# Screening of crystals that contain tin by band gap

To find a band gap of 1.6 eV within 0.2 eV among 15 crystals that contain tin, the candidates are calculated one by one with HSE06 in VASP.

The table below lists the mean nearest-neighbour distance of every candidate, taken from earlier calculations.

```
candidate         structure  mean nearest-neighbour distance (Å)
Li2SnN2               P-3m1                               2.0882
SiSnPb2P4               I-4                               2.4497
Be2SiSnSb2As2            P1                               2.3656
MgHgSn2As4              I-4                               2.6225
TaIrSn         half-Heusler                               2.6735
Hf3SnO8               I-42m                               2.0216
TiSn3O8                Immm                               1.9978
SiSn            zinc blende                               2.5999
ZrSnO4               I4_1md                               2.0690
SnPb5Te6               C2/m                               3.2195
SnSiO4                 P321                               1.7251
ZnCdSn2Sb4              I-4                               2.7274
SnTe              CsCl type                               3.3461
Si3SnO8               P-4m2                               1.6271
Cu2ZnSnS4               I-4                               2.3427
```

For crystals that contain tin, earlier results indicate that the mean nearest-neighbour distance and the band gap mostly move in opposite directions: a larger mean nearest-neighbour distance tends to accompany a smaller value of band gap. The choice of candidates follows this.

1. Starting with Hf3SnO8, the band gap is found to be 5.6 eV.
2. Because the result is too high, SnPb5Te6 is calculated next. Its mean nearest-neighbour distance of 3.2195 Å is larger, and it yields 0.9 eV.
3. The result lies below the target. The search therefore moves to ZnCdSn2Sb4, whose mean nearest-neighbour distance is smaller at 2.7274 Å, and obtains 0.3 eV.
4. The value for ZnCdSn2Sb4 departs from the expected trend and moves away from the target. This shows that the mean nearest-neighbour distance is not the sole influence. The search continues. To raise the value, the next candidate is Be2SiSnSb2As2, with a smaller mean nearest-neighbour distance of 2.3656 Å. Its result is 0.7 eV.
5. This result is too low, so the next candidate has a smaller mean nearest-neighbour distance: Li2SnN2, with 2.0882 Å. It gives 3.3 eV.
6. The last two results, joined by a straight line, point to a mean nearest-neighbour distance of about 2.2696 Å. Cu2ZnSnS4, with 2.3427 Å, is the closest remaining candidate and gives 1.5 eV.

The crystal therefore meets the requirement, and no further candidate is examined.